Selection of a crystal by effective electron mass from crystals with the cubic perovskite structure

Among 10 crystals with the cubic perovskite structure, one with an effective electron mass of 0.266 mₑ, within 0.010 mₑ, is sought. The effective electron mass is calculated for one candidate after another with LDA in GPAW.

For each candidate, the minimum direct gap from earlier calculations is shown in the table.

| candidate | minimum direct gap (eV) |
|---|---|
| CsPbI3 | 0.9 |
| CaTiO3 | 2.3 |
| HfPbO3 | 2.4 |
| HfGeO3 | 1.9 |
| YAlO3 | 3.4 |
| HfSnO3 | 1.7 |
| CaZrO3 | 3.5 |
| SrHfO3 | 3.9 |
| KTaO3 | 2.7 |
| CsPbCl3 | 1.4 |

Earlier results for crystals with the cubic perovskite structure indicate that a larger minimum direct gap mostly comes with a larger effective electron mass, and the candidates are chosen with this in mind. The first candidate is CaZrO3, for which an effective electron mass of 0.488 mₑ is obtained. The result exceeds the target, and a candidate with a smaller minimum direct gap is therefore chosen, namely HfGeO3 (1.9 eV). It yields 0.275 mₑ. HfGeO3 meets the target with 0.275 mₑ, after two runs.